### Progress on screening crystals of space group Cm that contain arsenic by bulk modulus

Among 14 crystals of space group Cm that contain arsenic, we are looking for a bulk modulus of 49.56 GPa, within 3.00 GPa, calculating one candidate after another with PET-OMAD-S in UPET. From previous calculations we know the formation energy for every candidate. Here they are:

| candidate | formation energy (eV/atom) |
|---|---|
| Ga6AsP5 | -0.384 |
| Al4GaIn3As2P6 | -0.369 |
| Al6SbAs4P | -0.385 |
| Al3Ga3As2N4 | -0.659 |
| AlGa3InAs5 | -0.302 |
| TaNbMo2As8 | -0.435 |
| Ga2In4Sb3As3 | -0.128 |
| In6AsP5 | -0.200 |
| Al5GaIn2As6N2 | -0.358 |
| Al2B4Sb2As3P | 0.077 |
| Al6AsP5 | -0.543 |
| In4SbAsP2 | -0.147 |
| WMoAs2P2 | -0.331 |
| Ga3InSbAs3 | -0.207 |

We lean on earlier results for crystals of space group Cm that contain arsenic, in which a higher formation energy mostly goes together with a lower bulk modulus.

The search opens with Al6AsP5. Its bulk modulus is 79.92 GPa.

That is too high, so we moved to a crystal with a higher formation energy: Ga6AsP5, at -0.384 eV/atom. It gives 75.49 GPa.

Too high. Going to a higher formation energy, we tried AlGa3InAs5 (-0.302 eV/atom) and got 61.08 GPa.

A linear estimate from the last two results points to a formation energy near -0.236 eV/atom. The nearest remaining candidate is Ga3InSbAs3 (-0.207 eV/atom), which gives 55.20 GPa.

From the last two points, a straight line suggests a formation energy of about -0.116 eV/atom. We picked Ga2In4Sb3As3, the closest remaining candidate at -0.128 eV/atom, and got 48.94 GPa.

With that, we have found the crystal we wanted, and no further candidates need checking.